The goal is to find, among 9 crystals that contain germanium, a crystal whose Debye temperature is 241.8 K to within 20.0 K. The Debye temperature was computed with PBE in the unnamed code, candidate by candidate. These are the mean nearest-neighbour distance values from earlier calculations, one per candidate:

```
candidate,structure,mean nearest-neighbour distance (Å)
ZrGeTe,P4/nmm,2.88
SiGe2Sn,P-4m2,2.52
Mg2SiGeO6,R3,1.87
Si5GeC4,I-4,1.96
NbGeO4,Cmmm,1.94
TiGeO4,Cmmm,1.93
Si2Ge3Sn,Cmc2_1,2.46
TiGeO3,cubic perovskite,2.10
Si5GeN8,Pm,1.75
```

What helps here is that, in earlier results for crystals that contain germanium, a larger mean nearest-neighbour distance has mostly come with a lower Debye temperature. So the mean nearest-neighbour distance can guide which one to check.

TiGeO3 comes first, at 609.2 K. That's above the target. Next is SiGe2Sn, whose mean nearest-neighbour distance is larger at 2.52 Å, and it gives 321.4 K. That's too high, so next is a crystal with a larger mean nearest-neighbour distance: ZrGeTe, at 2.88 Å. It gives 242.3 K. This one meets the target of 241.8 K, so the search ends here after three runs.